At which biaxial strain in the (110) plane does the volume per atom of BaSnO3 (cubic perovskite) reach 14.367 Å³, within 0.050 Å³? Calculations with PBEsol in VASP 6.6.1 answer this. Runs can only be done at -2.4, -1.2, 0, +1.2 and +2.4 %. Nothing in between is available.

We start at -2.4 % and obtain 13.678 Å³. We know that stretching a crystal usually gives it more volume. With the value so far too low, the next setting to try is 0 %. It gives 14.140 Å³. A straight line through the two latest runs crosses the target at about +1.2 %. The run at +1.2 %, nearest to this, gives 14.378 Å³. This lies within the tolerance, and the search ends.

Each run described in this section is given in the table, ordered by when it was made.

| strain (%) | volume per atom (Å³) |
|---|---|
| -2.4 | 13.678 |
| 0 | 14.140 |
| 1.2 | 14.378 |